Which of 9 chlorine-doped crystals has a maximum gap near the Fermi level of 0.5 eV, to within 0.1 eV? Calculations with PBE in VASP, one candidate at a time, answer this.

Earlier calculations provide the distance to the site's neighbours for every candidate, shown here.

```json
[
  {"candidate": "Mg2SeS", "crystal structure": "P3m1", "defect": "Cl-doped, cell of 32 atoms", "mean distance to neighbours (Å)": 2.656},
  {"candidate": "Zn2CdSeS2", "crystal structure": "Imm2", "defect": "Cl-doped, cell of 30 atoms", "mean distance to neighbours (Å)": 2.687},
  {"candidate": "V2O5", "crystal structure": "Pnma", "defect": "Cl-doped, cell of 28 atoms", "mean distance to neighbours (Å)": 2.218},
  {"candidate": "Zn2CdS3", "crystal structure": "R3", "defect": "Cl-doped, cell of 24 atoms", "mean distance to neighbours (Å)": 2.678},
  {"candidate": "PbSe", "crystal structure": "rock salt", "defect": "Cl-doped, cell of 32 atoms", "mean distance to neighbours (Å)": 3.207},
  {"candidate": "Zn3Se2S", "crystal structure": "P3m1", "defect": "Cl-doped, cell of 24 atoms", "mean distance to neighbours (Å)": 2.625},
  {"candidate": "KTaO3", "crystal structure": "P4/mmm", "defect": "Cl-doped, −1% biaxial strain in the (001) plane, cell of 30 atoms", "mean distance to neighbours (Å)": 2.299},
  {"candidate": "Zn4SeS3", "crystal structure": "Amm2", "defect": "Cl-doped, cell of 32 atoms", "mean distance to neighbours (Å)": 2.603},
  {"candidate": "CdTe", "crystal structure": "zinc blende", "defect": "Cl-doped, cell of 32 atoms", "mean distance to neighbours (Å)": 2.934}
]
```

For chlorine-doped crystals, previous results suggest that the maximum gap near the Fermi level is usually smaller when the distance to the site's neighbours is larger. This steers the search.

We start with Cl-doped Mg2SeS, which gives 2.4 eV. The result is too high. Choosing a larger distance to the site's neighbours, we take Cl-doped PbSe, whose distance to the site's neighbours is 3.207 Å, and get 0.2 eV. The value falls short of the target, which points to a smaller distance to the site's neighbours. The next candidate is Cl-doped CdTe, with 2.934 Å, giving 0.5 eV. This crystal is the one sought, which ends the search after three runs.